## Screening crystals of space group C2 for a specified density

To find which of 10 crystals of space group C2 reaches a density of 4.61 g/cm³ within 0.30 g/cm³, the density is calculated for one candidate after another with PBE in Quantum ESPRESSO 7.5. The table below lists the mean atomic mass already known for each candidate.

| candidate | mean atomic mass (u) |
|---|---|
| ZrSiO4 | 30.55 |
| Al4N3F3 | 20.69 |
| TiNbSi2Ge2 | 57.03 |
| Li4SiCO6 | 13.65 |
| In2AgAuI2N2 | 102.04 |
| Ta2NbSi3Ge3 | 84.11 |
| AlGaN2O8 | 21.06 |
| Au4Br3N3 | 106.96 |
| Nb4AsP3 | 67.43 |
| Hf2CN | 95.75 |

The choice follows a trend seen in earlier results for crystals of space group C2: where the mean atomic mass is higher, the density is mostly higher.

1. Run 1 is Ta2NbSi3Ge3. Its density is 9.00 g/cm³.
2. Since the value is above the target, a candidate with a lower mean atomic mass follows: ZrSiO4, at 30.55 u. Result: 2.14 g/cm³.
3. A straight line through the last two results puts the target at a mean atomic mass of about 49.83 u. Of the remaining candidates, TiNbSi2Ge2 comes nearest, with 57.03 u. It gives 6.17 g/cm³.

After three runs, no match was found. The results so far and the rule that guided the search place the wanted mean atomic mass between 30.55 u and 57.03 u, and no untried candidate falls in that range. The closest result was that of TiNbSi2Ge2, at 6.17 g/cm³.